The question was which of 14 crystals of three elements had a band gap of 1.402 eV, within 0.100 eV. The band gap was calculated for one candidate at a time with PBE+D3 in CP2K 2026.2. Prior to these calculations, PBEsol had been used to relax the crystal structures.

The search made use of the mean atomic mass, known for every candidate, as listed in the following table.

| candidate | structure | mean atomic mass (u) |
|---|---|---|
| LaCuSb2 | P4/nmm | 111.5 |
| In2CuAg | P3m1 | 100.3 |
| SrCa3O4 | C2/m | 34.0 |
| Si3GeSn2 | P3m1 | 65.7 |
| Cu2As2O7 | C2/m | 35.4 |
| CuAgSn2 | P3m1 | 102.2 |
| GaIn2As3 | Imm2 | 87.4 |
| MgZn3Te4 | I-42m | 91.4 |
| Ag3Au3Sb2 | P-6m2 | 144.8 |
| Al2InN3 | P3m1 | 35.1 |
| InAlN2 | Pna2_1 | 42.5 |
| Mg2ZnO3 | C2/m | 27.0 |
| SrClF | P4/nmm | 47.4 |
| BaSnO3 | Imma | 60.8 |

Earlier results for crystals of three elements showed that those with a higher mean atomic mass mostly had a smaller band gap, and this guided the choice of candidates.

1. Starting with Si3GeSn2, the band gap was found to be 0.000 eV.
2. To bring the value up, the search moved to a lower mean atomic mass: Cu2As2O7, with 35.4 u, gave 1.348 eV.

With this result the crystal being looked for had been found, after two runs.